Searching crystals that contain indium for a chosen band gap

Which of 11 crystals that contain indium has a band gap of 0.73 eV, within 0.08 eV? To find out, the band gap is calculated with MS2 in GPAW 26.7.0, one candidate at a time. Before these calculations, the crystal structures were relaxed with r2SCAN. The following table lists the known mean atomic mass of each candidate.

\begin{tabular}{lr}
\hline
candidate & mean atomic mass (u) \\
\hline
InAu2 (P6\_3/mmc) & 170 \\
AlGaIn2As4 (P-42m) & 78 \\
HfIn2CdO6 (P-6m2) & 62 \\
InN (wurtzite) & 64 \\
InCoAuBi (Pmn2\_1) & 145 \\
Al3InP4 (P-43m) & 40 \\
InB2As3 (P3m1) & 60 \\
ScInN2 (P4/mmm) & 47 \\
In2AsP (P-4m2) & 84 \\
ScInO3 (R32) & 42 \\
Al3GaIn2Sb6 (P3m1) & 93 \\
\hline
\end{tabular}

Among crystals that contain indium, a higher mean atomic mass has mostly gone with a smaller band gap in earlier results, and the search uses this to pick candidates.

First up is In2AsP, which gives 0.45 eV. That is too low, so the next candidate should have a lower mean atomic mass: AlGaIn2As4, at 78 u. It gives 0.68 eV. That is close enough to the target to end the search, after two runs, with this crystal.